Adjusting biaxial strain in the (0001) plane in ZnInNiSb (P3m1) until the volume per atom matches the target

Target for ZnInNiSb (P3m1): a volume per atom of 20.187 Å³, within 0.020 Å³. I change the biaxial strain in the (0001) plane and calculate each setting with SevenNet-l3i5 in SevenNet 0.13.0. The settings open to me are 0, +0.5, +1 and +1.5 %, and nothing else.

I started at 0 % and got 19.928 Å³. So far the result is too low. I know that stretching a crystal usually gives it more volume, so the next setting to try was +0.5 %. It gave 20.063 Å³. The linear estimate from the last two runs is about +0.96 %. I used +1 %, the closest setting, and got 20.200 Å³. Good enough: the result is within tolerance, and I made three runs in total.